The aim is a crystal with a maximum zone-centre phonon frequency without LO shift of 346.83 cm⁻¹, within 20.00 cm⁻¹, chosen from 15 crystals that contain oxygen. Candidates are calculated one by one with vdW-DF-cx in SIESTA.

Earlier calculations give me the mean nearest-neighbour distance for each candidate, as follows.

```json
[
  {"candidate": "ZrGeO4", "structure": "P-4m2", "mean nearest-neighbour distance (Å)": 1.97},
  {"candidate": "GePbO2", "structure": "P4/nmm", "mean nearest-neighbour distance (Å)": 2.20},
  {"candidate": "TiO2", "structure": "fluorite", "mean nearest-neighbour distance (Å)": 2.08},
  {"candidate": "Cr3GaO", "structure": "Pm-3m", "mean nearest-neighbour distance (Å)": 2.06},
  {"candidate": "TaSbO5", "structure": "Pmma", "mean nearest-neighbour distance (Å)": 1.95},
  {"candidate": "KLuIrO4", "structure": "I4mm", "mean nearest-neighbour distance (Å)": 2.07},
  {"candidate": "CaCoO2", "structure": "P4/mmm", "mean nearest-neighbour distance (Å)": 2.03},
  {"candidate": "BaCaHf2O6", "structure": "Amm2", "mean nearest-neighbour distance (Å)": 2.16},
  {"candidate": "GeO2", "structure": "rutile", "mean nearest-neighbour distance (Å)": 1.91},
  {"candidate": "Li2TaSbO6", "structure": "R3", "mean nearest-neighbour distance (Å)": 1.98},
  {"candidate": "Ca4Bi2O", "structure": "I4/mmm", "mean nearest-neighbour distance (Å)": 2.69},
  {"candidate": "NbBiO4", "structure": "Cmmm", "mean nearest-neighbour distance (Å)": 2.05},
  {"candidate": "TiPbSeO2", "structure": "P4/mmm", "mean nearest-neighbour distance (Å)": 2.28},
  {"candidate": "InWO4", "structure": "Cmmm", "mean nearest-neighbour distance (Å)": 1.99},
  {"candidate": "CoO2", "structure": "CdI2 type", "mean nearest-neighbour distance (Å)": 1.87}
]
```

Within crystals that contain oxygen, earlier results point to a trend: the mean nearest-neighbour distance and the maximum zone-centre phonon frequency without LO shift mostly move in opposite directions. I choose the next candidate with this in mind. I start with Cr3GaO, whose maximum zone-centre phonon frequency without LO shift comes out at 499.77 cm⁻¹. That is too high, so I turn to a crystal with a larger mean nearest-neighbour distance: TiPbSeO2, at 2.28 Å. It gives 357.18 cm⁻¹. This is near enough to 346.83 cm⁻¹, and I take this crystal as the one sought.